## Finding the share of P replaced by Sb at which Na3P (I4/mmm) attains a chosen lattice parameter b

The aim here is to find at which share of P replaced by Sb the lattice parameter b of Na3P (I4/mmm) comes to 5.2694 Å, within 0.0200 Å. I answer this with PBEsol calculations in Quantum ESPRESSO. Calculations can be carried out only at the following settings: 0, 33.3, 66.7 and 100 %.

The initial calculation at 0 % resulted in 4.9066 Å. My first run, at an end of the range of settings, fell short of the target. With every remaining setting on one side of it, I continued with 33.3 % and obtained 5.0478 Å. A straight line through the last two runs reaches the target at about 86 %. The nearest available setting is 100 %, which gave 5.2815 Å. This lies within the tolerance around the target of 5.2694 Å, so I ended the search after three runs.